This memo reports a search among 10 crystals of space group P-1 that contain oxygen for one with a minimum direct gap of 0.85 eV, to within 0.20 eV. Candidates are calculated one after another with mBJ using VASP 6.6.1. Structures used here had been relaxed beforehand with r2SCAN. Each candidate's mean atomic mass is available beforehand, as listed here.

| candidate | mean atomic mass (u) |
|---|---|
| TiSi2GeO8 | 25.39 |
| Zn2PHO5 | 26.97 |
| Si2GeSnO8 | 31.29 |
| Al2SiO5 | 20.26 |
| Zr7As4O8 | 56.12 |
| ZrSi2GeO8 | 29.00 |
| Zr7N4O8 | 43.29 |
| Zr7P4O8 | 46.87 |
| La4LuSc3O12 | 52.87 |
| HfSi2GeO8 | 36.27 |

For crystals of space group P-1 that contain oxygen, earlier results link a higher mean atomic mass to a smaller minimum direct gap in most cases. The choice of candidates follows that trend.

First up is La4LuSc3O12, at 4.18 eV. That is too high, so a crystal with a higher mean atomic mass is next: Zr7As4O8, with a mean atomic mass of 56.12 u. It gives 0.93 eV. This is the crystal the search was looking for, so it ends here.